I wanted to find the pressure at which CsO (Immm) had a band gap of 1.825 eV, to within 0.010 eV, and ran PBE calculations in VASP to find it. I was limited to runs at 0, 1, 2 and 4 GPa, so no intermediate settings were tried.

I started at 0 GPa, which gave 1.664 eV. The result from the first run, made at an end setting, was too low. Because no setting existed past that end, the search could only continue in one direction, and 2 GPa gave 1.824 eV. The result was within the tolerance, which ended the search after two runs.